Among 10 crystals of space group Fm-3m that contain bromine, which has a formation energy of -0.3061 eV/atom, within 0.0300 eV/atom? To find out, we calculated the formation energy of one candidate at a time with PET-OMAD-S in UPET 0.3.1. Earlier calculations give the mean nearest-neighbour distance of every candidate. These values are collected in the table below.

| candidate | mean nearest-neighbour distance (Å) |
|---|---|
| Cs2SeBr6 | 2.8422 |
| Ag2SnBr6 | 2.7996 |
| Cs2AgBiBr6 | 3.0029 |
| Cs3YBr6 | 3.1226 |
| Rb2SeBr6 | 2.8218 |
| K2SnBr6 | 2.8582 |
| K2SeBr6 | 2.8075 |
| Rb2SnBr6 | 2.8706 |
| Cs3ScBr6 | 3.0084 |
| Cs3LaBr6 | 3.2513 |

The choice is guided by earlier results for crystals of space group Fm-3m that contain bromine: those with a larger mean nearest-neighbour distance mostly have a lower formation energy.

For the first candidate, Rb2SeBr6, the calculation yields a formation energy of -1.0720 eV/atom.

Too low a value calls for a smaller mean nearest-neighbour distance. The next candidate is Ag2SnBr6, at 2.7996 Å, and it gives -0.3084 eV/atom.

The search is complete: this is the crystal being looked for.